Picking from crystals that contain cadmium a crystal with the right maximum zone-centre phonon frequency without LO shift

Among 13 crystals that contain cadmium, the aim was to find one whose maximum zone-centre phonon frequency without LO shift is 233 cm⁻¹, give or take 20 cm⁻¹. Each candidate was calculated in turn with r2SCAN, using the unnamed plane-wave code.

The table below gives the volume per atom for each candidate, taken from earlier calculations.

```
candidate    structure  volume per atom (Å³)
YCd3             Fm-3m                22.656
Be4CdSe2S3         R3m                17.499
ZnCdTe2           P3m1                31.860
MgCdTe2           P3m1                34.543
CdCu2SiS4       Pmn2_1                19.113
CdHg2S3           Imm2                25.816
Zn2Cd3Te5          R3m                32.521
CdAu2PbTeS3         Cm                27.179
Cd2HgSeS2         Imm2                26.704
Zn3CdS4          P-43m                20.922
Zn3CdO4           Pmm2                12.766
ZnCdPt2         P4/mmm                15.550
SrCd2Sb2         P-3m1                30.803
```

I chose candidates with one trend in mind: in earlier results for crystals that contain cadmium, those with a larger volume per atom tend to have a lower maximum zone-centre phonon frequency without LO shift.

The search began with Be4CdSe2S3, giving 641 cm⁻¹.

With the result too high, I turned to MgCdTe2, which has a larger volume per atom (34.543 Å³), and obtained 246 cm⁻¹.

So this is the crystal in question, and the search ended after two runs.